The aim is to find, among 14 crystals that contain indium, one whose electronic permittivity is 2.3 within 0.3. Candidates are done one at a time, with PBE in VASP 6.6.1. The band gap of each candidate is known from earlier calculations. The table lists it.

```
candidate,structure,band gap (eV)
Al5InN6,P31m,2.929
InHF2,P4/mmm,0.960
LuInO3,P3m1,1.776
Sc2AlInN4,P2/m,1.431
InF3,ReO3 type,3.579
YScIn2N4,Pmm2,1.280
Al3InP4,P-43m,1.789
MgAlInO4,R3m,2.472
KInS2,R-3m,1.831
NaInF4,R-3m,3.963
Al2InN3,P-3m1,2.345
ScAl2InN4,I-4,2.445
LaInS3,P3m1,1.394
Lu2GaInO6,P-6m2,2.115
```

For crystals that contain indium, earlier results link band gap and electronic permittivity. A larger band gap usually comes with a lower electronic permittivity. The next candidate is chosen on this basis.

1. The search starts with YScIn2N4. The result is 9.5.
2. The value is too high. So the next pick is NaInF4, whose band gap is larger, at 3.963 eV. It gives 2.3.

This is the crystal sought. The search took two runs.